Finding the right biaxial strain in the (111) plane for a target maximum zone-centre phonon frequency without LO shift in Be4Se3S (P-43m)

Using GFN1-xTB in tblite, I looked for the biaxial strain in the (111) plane at which the maximum zone-centre phonon frequency without LO shift of Be4Se3S (P-43m) equals 662.82 cm⁻¹ to within 2.00 cm⁻¹. I could only run the calculations at -3, -2, -1 and 0 %, so the answer has to come from those settings.

At 0 %, the result is 636.52 cm⁻¹. Because I had started at an extreme setting and fallen short, there was only one direction left to go. I moved to -1 % and obtained 649.65 cm⁻¹. Fitting a straight line to the last two runs points to about -2.0 %. The nearest setting, -2 %, gives 663.69 cm⁻¹. This is within the tolerance, so the search is over.